Our task is to find, among 10 crystals that contain silicon, a crystal whose formation energy is -0.67 eV/atom, within 0.10 eV/atom. We use LDA in VASP 6.6.1 and calculate one candidate after another. The table below lists the volume per atom for each candidate, taken from earlier calculations.

```
candidate           volume per atom (Å³)
Li2SiGeO5 (Cc)                     11.55
SiSnC2 (P3m1)                      12.86
Mg8Si3Ge (Pm-3m)                   20.61
SiSnPbC (Cm)                       21.45
SiO2 (P6_222)                      13.63
BaSrSi12 (Amm2)                    18.95
LuTaSi2O8 (I-4m2)                  10.61
ZrTiSi4 (C2/m)                     14.94
TaAl5Si2C4 (P-3m1)                 11.85
ThSi2 (I4_1/amd)                   19.79
```

We can use a trend seen in earlier results for crystals that contain silicon. Those with a larger volume per atom mostly have a higher formation energy, which tells us where to look. We begin with Mg8Si3Ge, and the result is -0.21 eV/atom. The value is above the target. We move to a smaller volume per atom and pick BaSrSi12, with 18.95 Å³, which gives -0.16 eV/atom. The result for BaSrSi12 moved away from the target, against the rule of thumb. So the volume per atom does not decide everything here, and we carry on with the search. We are above the target, which points to a smaller volume per atom. The next candidate is ZrTiSi4, with a volume per atom of 14.94 Å³, and it gives -0.69 eV/atom. So this is the crystal we were looking for, and the search stops here after three runs.